Calculations with SCAN in VASP are made one candidate at a time to find which of 12 crystals that contain sulfur has a mean nearest-neighbour distance of 2.977 Å, within 0.030 Å. The mean atomic mass of each candidate is already known and is listed below.

```
candidate	structure	mean atomic mass (u)
NaYS2	R-3m	44.00
BeS2	Cccm	24.38
PbSnS2	R-3m	97.51
Ge2SeS	Pmm2	64.07
BeSO4	I-4	17.51
MgCd2S3	Imm2	57.55
In2SeS2	C2	74.55
Pb2TeS	P3m1	143.51
Hg3Se2S	P3m1	131.96
Pb5Se4S	R3m	138.39
Cd3SeS2	I-4m2	80.05
MgZnS2	P-4m2	38.45
```

Earlier results for crystals that contain sulfur show that a higher mean atomic mass mostly comes with a larger mean nearest-neighbour distance. This trend guides the choice of candidates.

The search starts with Pb5Se4S, which gives 2.819 Å.

This is below the target, so the next candidate has a higher mean atomic mass: Pb2TeS, with a mean atomic mass of 143.51 u. It gives 2.970 Å.

The search ends here, since this crystal meets the target within the tolerance.